**Zr2HfTiN4 (Pmm2) and the strain along [100] under uniaxial stress needed for a target density**

This search asks which strain along [100] under uniaxial stress gives Zr2HfTiN4 (Pmm2) a density of 8.444 g/cm³, to within 0.006 g/cm³. Each step is a PBE calculation in Quantum ESPRESSO. We can compute the crystal only at -1.5, -0.75, 0, +0.75 and +1.5 %.

We start at 0 % and obtain 8.419 g/cm³. The current value is too low. It is known that stretching a crystal usually lowers its density, so the search shifts to -1.5 % and finds 8.477 g/cm³.

A linear estimate from the last two results points to about -0.65 %. We run the closest setting, -0.75 %, and get 8.448 g/cm³. That is within the tolerance, so the search stops here.

The following table collects each calculation from the text, in the sequence in which it ran.

| strain (%) | density (g/cm³) |
|---|---|
| 0 | 8.419 |
| -1.5 | 8.477 |
| -0.75 | 8.448 |